This search asks at which strain along [001] under uniaxial stress TaNbC2 (C2/m) reaches a transverse strain of 0.386 %, within 0.040 %. VASP 6.6.1 with r2SCAN supplies the values. The available runs use -1.6, -0.8, +0.8 and +1.6 %, and nothing lies in between.

Starting at −0.8 %, we find 0.199 %. At this point the value is too low. The next run uses −1.6 %, because a crystal that is stretched in one direction usually shrinks across it, and it gives 0.405 %.

That is close enough to the target of 0.386 %, and the search ends here. Between the runs, the value would equal 0.386 % exactly at about −1.526 %.